Matching a target band gap within a set of crystals that contain arsenic

The target is a band gap of 2.2 eV ± 0.1 eV. Among 10 crystals that contain arsenic, candidates are calculated one by one using GLLB-SC (GPAW). All structures had been relaxed with PBEsol prior to these calculations. Known values of mean atomic mass for all candidates are as follows.

| candidate | structure | mean atomic mass (u) |
|---|---|---|
| Ga8SbAs6P | Pmm2 | 73 |
| Ag3AsSe3 | R3c | 91 |
| TaPb2AsO6 | Amm2 | 77 |
| Al2In2As3P | Cm | 67 |
| B2SbAs | P-4m2 | 55 |
| Li2NbAsO6 | R3 | 28 |
| AlInAs2 | F-43m | 73 |
| In2BSbAs2 | Imm2 | 85 |
| HgAs2O6 | P-31m | 50 |
| Cs2AgAsCl6 | Fm-3m | 66 |

Candidates are ordered using a trend found earlier for crystals that contain arsenic, in which a higher mean atomic mass mostly goes with a smaller band gap.

The first candidate, Li2NbAsO6, gives a band gap of 5.4 eV. This is above the target, so the next candidate has a higher mean atomic mass: Ga8SbAs6P, with a mean atomic mass of 73 u. It gives 0.9 eV. Linear estimate: mean atomic mass of about 60 u. Among the remaining candidates, B2SbAs (55 u) is nearest and yields 1.2 eV. The result is too low. Next is a crystal with a lower mean atomic mass: HgAs2O6, with 50 u. It gives 2.2 eV. With this result, the crystal matching the target of 2.2 eV is found.